Using the biaxial strain in the (001) plane to reach a target strain normal to the plane for ZrTi3N4 (Cmmm)

Using PET-MAD-S 1.6 in UPET, we will search for the biaxial strain in the (001) plane at which the strain normal to the plane of ZrTi3N4 (Cmmm) comes to 0.6 %, allowing a deviation of 0.1 %. Keep in mind that runs can only be done at the following settings: -1.6, -0.8, +0.8 and +1.6 %.

To begin, a run at +0.8 % yields −0.5 %. So far the value is too low. Since a crystal that is stretched in a plane usually gets thinner across it, the next setting should lie on the side this points to, so we try −0.8 %. It gives 0.6 %. This meets the target of 0.6 %: at −0.8 %, the result is 0.6 %, found after two runs in total.